## Search over biaxial strain in the (001) plane for a target mean nearest-neighbour distance in ZnCd2HgSe4 (Cm)

We want to know the biaxial strain in the (001) plane at which ZnCd2HgSe4 (Cm) has a mean nearest-neighbour distance of 2.5927 Å, to within 0.0010 Å. The runs below were done with PBE in the unnamed plane-wave code. Calculations are available only at the following settings: -2, -1, 0, +1 and +2 %.

At 0 %, the first run gives 2.5852 Å. Given that the value is too low and that stretching a crystal usually moves its atoms apart, the appropriate next setting is +1 %. It yields 2.5926 Å. The result lies within the tolerance, and no further runs are needed.